The biaxial strain in the (001) plane that gives ZrO2 (P4_2/nmc) a chosen mean nearest-neighbour distance

The task is to find a biaxial strain in the (001) plane for ZrO2 (P4_2/nmc). At that biaxial strain in the (001) plane, the mean nearest-neighbour distance should be 2.091 Å, within 0.001 Å. Calculations with SevenNet-l3i5 in SevenNet answer this. The settings at which a calculation may be performed are restricted to -1.5, -1, -0.5 and 0 %.

The search begins at -1.5 %. There the value is 2.083 Å.

So far the result was too low. It is known that stretching a crystal usually moves its atoms apart. That pointed to -0.5 % as the next setting. The run gave 2.091 Å. The target is met within the tolerance. That ends the search after two runs.